Question: at what pressure does the lattice parameter a of Ir (fcc) reach 3.8575 Å, within 0.0008 Å? I answered this with PBE calculations in VASP. There are no runs outside 0, 1.5, 3 and 4.5 GPa, so intermediate settings cannot be checked.

First run, at 0 GPa: 3.8734 Å. Current result: too high. Pressure usually shortens the lattice parameters, so the correction points one way, and 1.5 GPa is the next run. It gives 3.8679 Å. The last two runs, joined by a straight line, reach the target at roughly 4.3 GPa. At 4.5 GPa, the nearest possible setting, the result is 3.8573 Å. That is within the tolerance of the target, so the search stops here after three runs.